# A target ionisation energy among films with (10-10) faces

One at a time, 9 films with (10-10) faces are calculated with PBE in ABINIT until one shows an ionisation energy of 4.90 eV, within 0.06 eV.

For each candidate, earlier calculations give the band gap shown in the table.

| candidate | crystal structure | film | band gap (eV) |
|---|---|---|---|
| BN(10-10) | wurtzite | 11.1 Å | 3.85 |
| GaN(10-10) | wurtzite | 5.6 Å | 1.79 |
| Sc2InN3(10-10) | P-3m1 | 11.3 Å | 0.34 |
| Hg2SeS(10-10) | P6_3mc | 7.5 Å | 0.40 |
| K3I2Br(10-10) | P-3m1 | 4.3 Å | 2.94 |
| Al5GaN6(10-10) | P31m | 9.4 Å | 2.76 |
| MgTe(10-10) | wurtzite | 8.0 Å | 2.49 |
| AlN(10-10) | wurtzite | 13.5 Å | 2.67 |
| ZrSiC2(10-10) | P6_3mc | 5.9 Å | 0.82 |

Since earlier results for films with (10-10) faces show a larger band gap mostly going with a higher ionisation energy, the candidates are chosen accordingly.

1. For Al5GaN6(10-10), the first candidate, the result is 5.84 eV.
2. Too high a result calls for a smaller band gap, and GaN(10-10), with 1.79 eV, gives 5.71 eV.
3. That is too high, so a crystal with a smaller band gap comes next: Hg2SeS(10-10), whose band gap is 0.40 eV. It gives 5.48 eV.
4. With the result above the target, Sc2InN3(10-10) is chosen for its smaller band gap of 0.34 eV. It gives 3.76 eV.

The search ends here without a suitable crystal. Its guiding rule, applied to the results obtained so far, points to a band gap between 0.34 eV and 0.40 eV, yet no remaining candidate lies in this interval. Closest was Hg2SeS(10-10), with 5.48 eV.